This entry determines, by PBE+D3(BJ) calculations in GPAW 26.7.0, the biaxial strain in the (0001) plane at which MoS2 (R3m) attains a minimum direct gap of 1.805 eV within 0.010 eV. The available settings are limited to -1, -0.5, 0, +0.5 and +1 %. No other settings can be run.

The run at 0 % comes first and gives 1.752 eV. This lies too low, but from one point I cannot tell which way the setting should move. A second run at +0.5 % gives 1.696 eV.

The linear estimate through the last two points is -0.47 %. Taking the nearest available setting, -0.5 %, I obtain 1.811 eV. This is within the tolerance, so I stop here.